**Finding the share of Al replaced by Sc that gives Al3GaIn2N6 (P31m) a chosen formation energy**

For Al3GaIn2N6 (P31m), the formation energy is to reach −0.87 eV/atom, within 0.01 eV/atom. The share of Al replaced by Sc needed for this is found with PBE calculations in VASP. The available runs are limited to 0, 33.3, 66.7 and 100 %.

At 33.3 %, the first run gives −0.74 eV/atom. The value is too high. The direction is not yet known. A second run at 66.7 % gives −0.80 eV/atom. The value moved toward the target but did not reach it. So the next run is at 100 %, further along. It gives −0.86 eV/atom. This is within the tolerance. The search ends here.